Choosing the shear strain between [001] and [110] that gives Mg2SiO4 (spinel) its target band gap

We seek the shear strain between [001] and [110] at which Mg2SiO4 (spinel) has a band gap of 4.56 eV (tolerance 0.02 eV). The band gap is calculated with PBEsol, using VASP 6.6.1. Structural relaxation had been carried out beforehand with PBE. We may carry out runs at 0, +1.8, +3.6 and +5.4 % and at no intermediate or additional settings.

The first run, at 0 %, gives 4.66 eV. The first run, at the outermost setting, gave a value that is too high. With that, the search can only move in one direction. Next comes +1.8 %, with a result of 4.61 eV. A straight line through the last two runs reaches the target at about +3.6 %. The nearest available setting is +3.6 %, which gives 4.53 eV. The search ends without a match. Settings +1.8 % and +3.6 % sit next to each other and bracket 4.56 eV, but both miss the tolerance. Of the two, +3.6 % comes closest with 4.53 eV. Interpolating linearly gives an estimate of about +2.9 % for the target.